# Search over thickness of a hydrogen-capped film with (110) faces for a chosen electron affinity of SiGe (zinc blende)

The aim was to find the thickness of a hydrogen-capped film with (110) faces at which the electron affinity of SiGe (zinc blende) reached 2.88 eV, within 0.02 eV. This was determined by calculations with HSE06 in VASP 6.6.1. The geometries used here came from an earlier relaxation with PBE. Calculations could be carried out only at 6, 7.9, 9.9 and 11.9 Å.

The run at 7.9 Å came first and gave 3.06 eV.

With the result too high and no direction yet known, the next run was placed at 6 Å. It gave 2.89 eV.

This was within the tolerance, and the search ended.